# The pressure needed for a chosen change in volume per atom in Pd (fcc)

Target: a change in volume per atom of −1.839 % for Pd (fcc), with a tolerance of 0.100 %. We vary the pressure and calculate each case with GFN1-xTB in tblite. Any run has to use one of 1.5, 3, 4.5 and 6 GPa. Settings in between are not available.

The first run, at 6 GPa, gives −3.622 %. The first run used a setting at the end of the range. Its result was too low. Only settings on one side remain. The next run uses 4.5 GPa. It gives −2.784 %. From the last two runs, a straight line gives about 2.8 GPa. Closest available is 3 GPa, which gives −1.904 %. That lands within the tolerance around the target −1.839 %, and we stop.